### How to search crystals that contain gallium for a target minimum direct gap

Our goal is a crystal with a minimum direct gap of 4.5 eV, within 0.1 eV, chosen from 12 crystals that contain gallium. The calculations use B3LYP in VASP, and we run them for one candidate at a time. Before these calculations, the crystal structures had been relaxed with PBE.

For each candidate, the mean atomic mass is already available. The table below lists it.

```
candidate           mean atomic mass (u)
Sc2GaN3 (P-3m1)                     33.6
Al2GaSb2As (P3m1)                   73.7
ScAl2GaN4 (P3m1)                    28.1
AlGaSbP (R3m)                       62.4
AlGaIn2As4 (P-42m)                  78.3
Ga5As2P3 (I-4m2)                    59.1
YAl2GaN4 (P3m1)                     33.6
Al2GaN3 (Cmc2_1)                    27.6
AlGaCu2O4 (P-3m1)                   36.0
GaP (zinc blende)                   50.3
GaSb (wurtzite)                     95.7
Al2GaInN4 (P3m1)                    36.8
```

Let us use what is already known about crystals that contain gallium. For these crystals, earlier results show that a higher mean atomic mass mostly comes with a smaller minimum direct gap, and this helps us decide which candidate to try. First we take GaSb, for which the minimum direct gap is 0.3 eV. Since the value is too low, a crystal with a lower mean atomic mass is chosen next. This is Sc2GaN3, with 33.6 u, and it gives 3.6 eV. Too low. So the next pick has a lower mean atomic mass. Al2GaN3, with 27.6 u, gives 5.1 eV. The last two results define a straight line, and that line meets the target at a mean atomic mass of about 30.0 u. Of the remaining candidates, ScAl2GaN4, with 28.1 u, is the best match. It gives 4.5 eV. This falls within the tolerance, so the search is complete after four runs, and this crystal is our answer.